# The biaxial strain in the (100) plane at which YSc2N3 (C2/m) reaches a given density

Target: a density of 4.77 g/cm³ for YSc2N3 (C2/m), within 0.01 g/cm³. Variable: biaxial strain in the (100) plane. Method: PET-OMat-S in UPET. Only the following settings are available: -0.5, 0, +0.5 and +1 %.

First run: 0 %, giving 4.85 g/cm³.

Because stretching a crystal usually lowers its density and the current value is too high, the next setting to try is +1 %. This yields 4.78 g/cm³. This lies within the tolerance. The search ends.